What biaxial strain in the (001) plane puts the band gap of InF3 (ReO3 type) at 5.228 eV? Within 0.020 eV is good enough. We try settings one by one with r2SCAN in VASP 6.6.1. Runs are possible at -3.6, -2.4, -1.2 and 0 %. That's the full list.

At 0 %, the result is 4.850 eV. That's our starting point. The first run used the extreme setting. Its value came out too low. That leaves one direction. We try -2.4 % and get 5.114 eV. Put a straight line through those two points. The target sits at roughly -3.4 %. We run -3.6 %, the nearest setting, and get 5.228 eV. That is inside the tolerance. We end the search after three runs.